The task is to find the biaxial strain in the (0001) plane at which Zn2TeSe (R3m) has a mean nearest-neighbour distance of 2.5429 Å, within 0.0009 Å. Calculations with PET-OMat-S, run in UPET 0.3.1, provide the answer. The available runs cover 0, +0.5, +1 and +1.5 % and nothing in between.

We start at 0 % and obtain 2.5362 Å. It is known that stretching a crystal usually moves its atoms apart. With the current value too low, the search moves to +0.5 % and obtains 2.5406 Å. The value moved toward the target without reaching it. Going further on, to +1.5 %, gives 2.5494 Å. The results at +0.5 % and +1.5 % bracket the target. A run at +1 %, between them, yields 2.5450 Å. No setting reaches the target of 2.5429 Å. It lies between the results for the neighbouring settings +0.5 % and +1 %, but neither is within the tolerance. The closer of the two is +1 %, with 2.5450 Å, and a straight line between the two results meets the target at about +0.76 %.